For TiSiO4 (P2), we look for the strain along [010] under uniaxial stress at which the band gap comes to 5.310 eV, allowing 0.006 eV either way. We use HSE06 in VASP 6.6.1 for each calculation. Keep in mind that the structures were first relaxed with r2SCAN, and only then were the values calculated with another method. Only the settings -3.6, -2.4, -1.2 and 0 % can be used for the runs, so we have to pick from this list.

We start at -2.4 % and get 5.343 eV.
The result is too high, but a single run does not show which way to move. A second run at -3.6 % gives 5.381 eV.
A linear estimate based on the last two runs points to about -1.4 %. At -1.2 %, the nearest available setting, the result is 5.308 eV.
Good, that lies within the tolerance of the target value. The search ends here.